**Determination of the biaxial strain in the (0001) plane that yields a target maximum zone-centre phonon frequency without LO shift in LaAl2Ge2 (P-3m1)**

The question addressed here is at which biaxial strain in the (0001) plane the maximum zone-centre phonon frequency without LO shift of LaAl2Ge2 (P-3m1) reaches 291.12 cm⁻¹, within 1.00 cm⁻¹. It is answered by PBE calculations in CP2K 2026.2. Within the present scheme, calculations are possible exclusively at -1.5, -0.75, 0, +0.75 and +1.5 %.

The search begins at 0 %, where the value is 277.01 cm⁻¹.

As the result is too low and its dependence on the setting is not yet known, a second run follows at +1.5 %, which yields 265.94 cm⁻¹.

A straight line through the last two runs reaches the target at about -1.91 %. The nearest available setting, -1.5 %, gives 291.19 cm⁻¹.

This value meets the target of 291.12 cm⁻¹ within the tolerance, and no further run is needed.

The following table collects all runs described above, in chronological order.

```
strain (%),"max. phonon at Γ, no LO shift (cm⁻¹)"
0,277.01
1.5,265.94
-1.5,291.19
```